## Search over biaxial strain in its plane for a target band gap in NbReMo2S8 (single layer)

Sought here is the biaxial strain in its plane at which NbReMo2S8 (single layer) attains a band gap of 1.20 eV, within 0.02 eV, as calculated with RPBE in Quantum ESPRESSO 7.5. Before these calculations, all structures had been relaxed with PBEsol. Only the following settings are available for the runs: 0, +1, +2 and +3 %.

Starting at +2 %, the calculation yields 0.89 eV. The result falls short of the target. To find which way to move, a second run is made at +3 %, with 0.71 eV.

A straight line through the last two runs reaches the target at about +0.3 %. The nearest available setting is 0 %, which gives 1.20 eV. Since the result falls within the tolerance of the target, the search ends.